Which of 16 crystals of space group Fm-3m that contain oxygen has a bulk modulus of 43 GPa, within 5 GPa? The bulk modulus is calculated with PBEsol in GPAW, one candidate at a time.

From earlier calculations, the formation energy is known for each candidate. The values are:

| candidate | formation energy (eV/atom) |
|---|---|
| SrCaTi2O6 | -3.197 |
| BaSrPb2O6 | -1.719 |
| K2NbBiO6 | -1.896 |
| Sr2NbAlO6 | -3.100 |
| Sr2LuFeO6 | -2.531 |
| Ba6GeSnO2 | -1.385 |
| Ca6GeSnO2 | -1.649 |
| NbAlPb2O6 | -2.209 |
| KYSn2O6 | -1.981 |
| Ba2TiPbO6 | -2.479 |
| Ba2WMoO6 | -2.491 |
| Ba2BiPO6 | -2.207 |
| SrTi2PbO6 | -2.791 |
| Sr2InPO6 | -2.362 |
| BaSn2PbO6 | -1.868 |
| Ba2SrSO6 | -2.270 |

Earlier results for crystals of space group Fm-3m that contain oxygen show that those with a higher formation energy mostly have a lower bulk modulus. This guides the choice of candidates. Run 1: Ba2BiPO6, with a bulk modulus of 150 GPa. Above target, so the next candidate is Ba6GeSnO2, with a higher formation energy of -1.385 eV/atom. It gives 41 GPa. The crystal meets the criterion, so no further candidate is needed. Total: two runs.